Which of 15 crystals that contain indium has a minimum direct gap of 1.51 eV, within 0.06 eV? Candidates are calculated one at a time, using LDA in GPAW. These calculations start from structures relaxed with r2SCAN. For every candidate, the mean atomic mass is already known:

```
candidate    structure  mean atomic mass (u)
Sc2GaInS6           R3                  46.7
In2TeS          Pmn2_1                  97.3
Li2GaInS4        I-42m                  40.8
In2CdSe4         P-42m                  94.0
In8AsP7             Cm                  75.6
GaIn5P6           P3m1                  69.1
GaIn3P4             Cm                  67.3
Y3ScIn2N6         Pmmm                  52.1
Na3In2CoO6        C2/m                  37.8
MgAlInTe2S2         C2                  69.3
AlIn2AsP2           Cm                  65.6
Sc3Al2InN6          C2                  32.3
LiMg2InS4        I-42m                  37.3
Ga4InP5             Cm                  54.9
Al2In2SbP3        Amm2                  62.3
```

The choice is guided by earlier results for crystals that contain indium. There, a higher mean atomic mass usually means a smaller minimum direct gap.

The first candidate is Li2GaInS4. Its minimum direct gap comes out at 1.87 eV. That is too high. The next candidate has a higher mean atomic mass: Y3ScIn2N6, at 52.1 u. It gives 0.33 eV. By a linear estimate, the target lies near a mean atomic mass of 43.4 u. The next candidate is Sc2GaInS6 (46.7 u), the closest left. It gives 1.52 eV. This is the crystal sought. The search ends after three runs.